The question is which of 9 crystals of space group I4mm reaches a maximum zone-centre phonon frequency without LO shift of 327.66 cm⁻¹ within 30.00 cm⁻¹. Each candidate gets its own PET-OMAD-S calculation in UPET. The mean nearest-neighbour distance of each candidate is known from earlier calculations:

```
candidate   mean nearest-neighbour distance (Å)
ZrWO5                                    1.8712
YSc3InN5                                 2.2286
BaGa3Pt                                  2.6981
ReMo2TeO12                               1.8249
WMoO5                                    1.8663
Cd4PbSe2S3                               2.6734
AlCu2Ag2                                 2.5697
Hg4PbSe2S3                               2.6632
CuAgAu                                   2.6719
```

The choice is guided by earlier results for crystals of space group I4mm, where a larger mean nearest-neighbour distance has mostly come with a lower maximum zone-centre phonon frequency without LO shift.

1. The first run, on CuAgAu, gives 200.16 cm⁻¹.
2. The result is too low. Next is AlCu2Ag2, whose mean nearest-neighbour distance is smaller at 2.5697 Å, and it gives 279.13 cm⁻¹.
3. The value falls short, so the next candidate is YSc3InN5, with the smaller mean nearest-neighbour distance of 2.2286 Å. I get 638.51 cm⁻¹.

This entry ends the search. Judging by the computed values and the rule I followed, the target crystal would need a mean nearest-neighbour distance from 2.2286 Å to 2.5697 Å. I could not find an untried candidate within those bounds. Of all results, AlCu2Ag2's 279.13 cm⁻¹ was the closest.